Our task is to find the thickness of a film with (101) faces at which SrAlGaSe4 (P4/nbm) has a band gap of 2.754 eV, within 0.020 eV. Calculations with r2SCAN+rVV10, run in the unnamed code, will answer it. The choice is restricted to 4.8, 7.2, 9.6 and 12 Å, since these are the only settings at which a run can be made.

The search opens with a run at 9.6 Å, which gives 2.393 eV.

Too low, then. One point says nothing about direction, so we add a run at 4.8 Å and obtain 2.762 eV.

The search is finished, since this value is close enough to 2.754 eV. It took two runs.